At which share of P replaced by As does the bulk modulus of Al2GaP3 (Imm2) reach 94 GPa, within 1 GPa? This section answers the question with MACE-MPA-0+D3(BJ) calculations in MACE 0.3.16. Calculations are available at 0, 33.3, 66.7 and 100 % and at no other settings.

The search begins with a run at 66.7 %, which gives 89 GPa. That is too low. To find out which way to move, a second run at 100 % is needed. It gives 84 GPa. If we draw a straight line through the last two results, it meets the target at roughly 33 %. We use the closest setting, 33.3 %, and obtain 93 GPa. Since this is close enough to 94 GPa, the search is complete.